The search ran over 15 crystals that contain zinc, looking for a volume per atom of 24.0 Å³ within 0.9 Å³. Candidates were calculated one after another with MACE-MPA-0 in MACE. The table below gave the mean atomic mass of each candidate, known before the search started.

| candidate | mean atomic mass (u) |
|---|---|
| MgZn2O3 (C2) | 34 |
| ZnSn3O4 (P4/mmm) | 61 |
| ZrZn4Bi2As2 (P4/mmm) | 102 |
| ZnPb3Se2S2 (Cm) | 114 |
| Zn3TeSeS (Imm2) | 72 |
| ZnCuTe2 (P4/mmm) | 96 |
| ZnAlGa3CdO8 (Cm) | 39 |
| MgZnHgTe3 (Imm2) | 112 |
| ZnAl3GaCdO8 (P-1) | 33 |
| ZnCd2Te3 (I-4m2) | 112 |
| TiZnCu2Te4 (Aem2) | 94 |
| MgZn3Cd2O6 (C2) | 45 |
| ZnAg2O2 (P2_1/c) | 63 |
| Mg2ZnHgO4 (I4mm) | 47 |
| ZnBe3Cd2Te3Se3 (P31m) | 78 |

For crystals that contain zinc, earlier results suggested that when the mean atomic mass was higher, the volume per atom was mostly larger too. That steered the choice.

Our first calculation was for Mg2ZnHgO4 and gave a volume per atom of 11.9 Å³. That was too low, so the next crystal had a higher mean atomic mass. It was TiZnCu2Te4, with 94 u, and it gave 28.5 Å³. A straight line through the last two results put the target at a mean atomic mass of about 81 u. Of the crystals left, ZnBe3Cd2Te3Se3 came nearest, with 78 u, and it gave 25.2 Å³. The linear estimate from the last two results gave a mean atomic mass of about 72 u for the target. Nearest among the rest was Zn3TeSeS, at 72 u, with a result of 24.4 Å³. That matched 24.0 Å³, which made this the crystal we had been after.